We want the strain along [010] under uniaxial stress at which Cu4GeSnTe6 (Cm) has a transverse strain of -0.145 %, to within 0.030 %. The runs use r2SCAN in VASP. The available settings are -1, -0.5, +0.5 and +1 %. There are no runs at any other setting.

First run, at +1 %: -0.282 %. The value so far is too low. Since a crystal that is stretched in one direction usually shrinks across it, the next setting to try is -0.5 %, on the side that this points to. It gives 0.135 %.

On a straight line through the last two results, the target sits at about +0.51 %. At +0.5 %, the nearest setting, we get -0.146 %. That is within the tolerance, so the search stops here.